A sequence of runs with r2SCAN in the unnamed plane-wave code is carried out to identify the pressure at which the lattice parameter c of Si3N4 (P6_3/m) equals 2.9050 Å within 0.0010 Å. The settings considered here are restricted to 0, 3, 6 and 9 GPa.

An initial run is made at 6 GPa and results in 2.8855 Å. It is known that pressure usually shortens the lattice parameters. With the current value too low, the calculation was therefore repeated at 3 GPa, which yielded 2.8953 Å. A linear estimate from the last two runs places the target near 0.0 GPa. The closest setting available is 0 GPa, and it yields 2.9057 Å. This lies within the tolerance, and the search was concluded after three runs.